We sought the share of Al replaced by Sn at which the lattice parameter c of Al2Cu (I4/mcm) reaches 5.204 Å, within 0.030 Å, using PBEsol calculations in VASP. Runs are available at 0, 25, 50, 75 and 100 % and at no other settings.

We began at 0 %, which yields 4.832 Å. An undershoot at the very first run, which used the outermost setting, leaves a single direction open. Moving one step in that direction, to 25 %, gives 5.060 Å. A linear estimate based on the last two points places the target near 41 %. We therefore ran at 50 %, the closest setting available, and obtained 5.203 Å. As this falls within the tolerance, the search stops, having taken three runs in total.

The following table gives every run mentioned above, in the sequence in which the runs were carried out.

| share replaced (%) | c (Å) |
|---|---|
| 0 | 4.832 |
| 25 | 5.060 |
| 50 | 5.203 |